This search goes through 11 crystals that contain tin to find a minimum direct gap of 2.7 eV, within 0.1 eV. One candidate is calculated at a time, using LDA in CP2K. The crystal structures were relaxed beforehand with PBE. The mean atomic mass is already known for every candidate:

| candidate | structure | mean atomic mass (u) |
|---|---|---|
| Ti2Sn3O10 | Cmmm | 41 |
| Zn4CdSnO6 | Cm | 49 |
| Ge2Sn2Te3S | Cm | 100 |
| Si2GeSnO8 | C2 | 31 |
| CdSnO3 | R-3 | 56 |
| Tl2SnPbICl5 | Pmmm | 104 |
| GeSnN2 | Ima2 | 55 |
| Mg2SnS4 | Pnma | 42 |
| Mg2Zn3SnSe3S3 | P31m | 58 |
| Si2SnCO8 | C2 | 26 |
| Si4SnC5 | R3m | 29 |

The search relies on a trend seen in earlier results for crystals that contain tin. Those with a higher mean atomic mass mostly have a smaller minimum direct gap.

For a start, Tl2SnPbICl5 is taken. Its minimum direct gap is 0.9 eV. That is too low, so the next candidate has a lower mean atomic mass: GeSnN2, with 55 u. It gives 1.6 eV. Too low. The search moves to a lower mean atomic mass and takes Si2SnCO8 (26 u). Its result is 2.8 eV. This crystal meets the target, which ends the search after three runs.